### Uniaxial strain along z as a control on the pressure of Hf (hcp)

The task: find the uniaxial strain along z at which Hf (hcp) has a pressure of 3.1 GPa, within 0.2 GPa. We calculate with PBEsol in the unnamed plane-wave code. The answer has to come from a fixed set of settings, because runs are possible only at -2.5, -2, -1.5, -1, -0.5, +0.5, +1, +1.5, +2, +2.5 and +3 %.

A first calculation at +0.5 % gives -0.6 GPa. The last value is too low, and stretching a crystal lowers the pressure in it. So we step to -1.5 %, where the calculation returns 1.8 GPa. If we draw a straight line through the last two results, it hits the target near -2.58 %. At -2.5 %, the nearest setting, we obtain 3.1 GPa. This result meets the target within the tolerance, and the search ends.

The table below lists every run described above, in the order in which we made them.

```
strain (%)	pressure (GPa)
0.5	-0.6
-1.5	1.8
-2.5	3.1
```